The question is which of 13 crystals that contain hafnium has a maximum zone-centre phonon frequency without LO shift of 260 cm⁻¹, within 20 cm⁻¹. I calculate the maximum zone-centre phonon frequency without LO shift with r2SCAN in VASP 6.6.1, one candidate at a time.

Earlier calculations give the mean nearest-neighbour distance for each candidate, as follows.

| candidate | structure | mean nearest-neighbour distance (Å) |
|---|---|---|
| ZrHfO4 | P-4m2 | 2.0648 |
| ZrHfC2 | R-3m | 2.3302 |
| HfPd2 | I4/mmm | 2.7829 |
| HfNbC2 | P4/mmm | 2.2783 |
| HfAl | WC type | 2.9805 |
| HfAlAu | half-Heusler | 2.7010 |
| HfO2 | rutile | 2.0785 |
| ZrHfO4 | R-3m | 2.1829 |
| HfIrSb | half-Heusler | 2.7250 |
| HfGeO4 | P-42_1m | 1.9332 |
| Hf2CN | P-3m1 | 2.2835 |
| HfO2 | Pca2_1 | 2.0523 |
| HfRh3 | Cu3Au type | 2.7666 |

Earlier results for crystals that contain hafnium show that those with a larger mean nearest-neighbour distance mostly have a lower maximum zone-centre phonon frequency without LO shift. This relation guides the choice among the candidates.

First run: ZrHfO4 (R-3m), giving 600 cm⁻¹.

That is too high, so the next candidate should have a larger mean nearest-neighbour distance. I chose HfAlAu, whose mean nearest-neighbour distance is 2.7010 Å. It gives 258 cm⁻¹.

That is within tolerance of the target, so this is the crystal the search was for.